Using CP2K 2026.2 and PBE, we look for the pressure at which the calculated lattice parameter a of TiNbGe2 (Cmmm) equals 3.625 Å, allowing a deviation of 0.003 Å. Only 0, 2.5, 5, 7.5 and 10 GPa are available as settings for the runs, and any answer must be chosen from among them.

As a starting point we take 7.5 GPa, and the result is 3.609 Å. Since the value is too low and pressure usually shortens the lattice parameters, there is no need to test settings on the other side. The next run, at 5 GPa, produces 3.624 Å. Since the value now falls within the tolerance, no further runs are needed, and the search finishes after two runs.